Goal: a lattice parameter a of 4.698 Å ± 0.007 Å for LiZnN (half-Heusler), by varying the pressure. Calculations: PBEsol, Quantum ESPRESSO 7.5. The calculations can be run at 0, 5, 10 and 15 GPa and at no other setting.

The run at 0 GPa comes out at 4.847 Å.

The current value is too high. As pressure usually shortens the lattice parameters, 10 GPa is the setting to try next. It gives 4.742 Å.

The last two runs, joined by a straight line, point to about 14.2 GPa. At 15 GPa, the closest available, the result is 4.699 Å.

This is within the tolerance of the target, so the search ends.

The table lists every run above in order of execution.

```
pressure (GPa),a (Å)
0,4.847
10,4.742
15,4.699
```